## Finding the biaxial strain in the (110) plane that gives BaCu2O2 (I4_1/amd) a set volume per atom

Find, with HSE06 in VASP, the biaxial strain in the (110) plane that gives BaCu2O2 (I4_1/amd) a volume per atom of 16.58 Å³ within 0.03 Å³. The search is restricted to the settings -3, -1.5, 0, +1.5 and +3 %.

A first run at 0 % yields 16.68 Å³.

The current value is too high. As stretching a crystal usually gives it more volume, -1.5 % is the setting to try next. It gives 16.52 Å³.

The target 16.58 Å³ lies between the results for -1.5 % and 0 %, but neither is within the tolerance. Closest is -1.5 %, with 16.52 Å³. A straight line between the two reaches the target at about -0.9 %.